One candidate at a time, the change in volume per atom is calculated with r2SCAN in VASP until one of 12 iron-doped crystals that contain silicon gives -0.7 % within 0.1 %. Known distance to the site's neighbours per candidate, taken from previous calculations:

\begin{tabular}{lrrr}
\hline
candidate & crystal structure & defect & mean distance to neighbours (Å) \\
\hline
CrCo2Si & Heusler & Fe-doped, cell of 32 atoms & 2.40 \\
Si & diamond & Fe-doped, cell of 32 atoms & 2.26 \\
CoNiSi4 & Pmmn & Fe-doped, cell of 24 atoms & 2.29 \\
ZrCuSiP & P4/nmm & Fe-doped, cell of 32 atoms & 2.47 \\
KAlSiO4 & P6\_3 & Fe-doped, cell of 42 atoms & 1.78 \\
CoNi2Si6 & Immm & Fe-doped, cell of 36 atoms & 2.29 \\
Si5SnC6 & P31m & Fe-doped, cell of 36 atoms & 2.01 \\
Si3GeO8 & Immm & Fe-doped, cell of 36 atoms & 1.86 \\
Ta2Si & I4/mcm & Fe-doped, cell of 24 atoms & 2.56 \\
SiC & zinc blende & Fe-doped, cell of 54 atoms & 1.90 \\
IrSi & P2\_13 & Fe-doped, cell of 32 atoms & 2.67 \\
SiO2 & P3\_221 & Fe-doped, cell of 27 atoms & 1.76 \\
\hline
\end{tabular}

Earlier results for iron-doped crystals that contain silicon show that a larger distance to the site's neighbours mostly goes with a smaller change in volume per atom. This guides the choice of the next candidate. Starting with Fe-doped Si5SnC6, the change in volume per atom comes out as 0.8 %. A larger distance to the site's neighbours should lower the result. Candidate Fe-doped ZrCuSiP (2.47 Å) gives -0.1 %. Since the value is above the target, Fe-doped IrSi follows, with its larger distance to the site's neighbours of 2.67 Å. It gives -1.2 %. A straight line through the last two results puts the target at a distance to the site's neighbours of about 2.58 Å. Nearest among those left: Fe-doped Ta2Si (2.56 Å), giving -0.3 %. Search ended without a match after four runs. From the results so far and the search rule, the wanted crystal should have a distance to the site's neighbours between 2.56 Å and 2.67 Å, but no untried candidate falls in that range. Closest result: Fe-doped Ta2Si, at -0.3 %.